**Which of the crystals that contain nitrogen has the wanted volume per atom?**

The task is to find, among 11 crystals that contain nitrogen, one with a volume per atom of 19.14 Å³, within 0.30 Å³. Candidates are calculated one after another with PBE+D3(BJ) in GPAW.

The mean atomic mass of each candidate is already known and is listed below.

| candidate | structure | mean atomic mass (u) |
|---|---|---|
| GaN | zinc blende | 41.87 |
| B5SbN6 | R32 | 21.65 |
| MoGeN2F4 | Amm2 | 34.07 |
| B4PN3 | P-6m2 | 14.53 |
| VInN2Cl2 | Cm | 44.11 |
| BN | zinc blende | 12.41 |
| GaInAsN | Pmm2 | 68.37 |
| MgGeN2 | P3m1 | 31.24 |
| ZrHfN2Cl2 | C2/m | 61.44 |
| ZnSnN2 | P-6m2 | 53.03 |
| Zn2BrN | P3m1 | 56.17 |

We can use a trend from earlier results for crystals that contain nitrogen: those with a higher mean atomic mass mostly show a larger volume per atom. Starting with B5SbN6, we obtain 10.32 Å³. Because the last result is too low, the next choice is ZrHfN2Cl2, a crystal with a higher mean atomic mass (61.44 u). It gives 17.02 Å³. The result lies below the target, so we pick GaInAsN, whose mean atomic mass of 68.37 u is higher. Its result is 18.98 Å³. This matches the target of 19.14 Å³ within the tolerance, so this crystal is the one we were looking for, found after three runs.